Setting the volume per atom of TiTaNbC3 (I4mm) by means of biaxial strain in the (001) plane

Runs with CHGNet 0.3.0 in the chgnet package are used to find the biaxial strain in the (001) plane at which TiTaNbC3 (I4mm) reaches a volume per atom of 10.95 Å³. A deviation of up to 0.02 Å³ is accepted. Calculations are available only at -1.6, -0.8, 0, +0.8 and +1.6 %.

At 0 %, the first run gives 11.02 Å³.

A result that is too high calls for a change of setting. The change is chosen because stretching a crystal usually gives it more volume. -1.6 % is taken next. It yields 10.86 Å³.

The straight line through the last two points gives -0.70 %. The nearest possible setting is -0.8 %. There the value is 10.94 Å³.

This meets the target. At -0.8 % the value is 10.94 Å³. The search took three runs.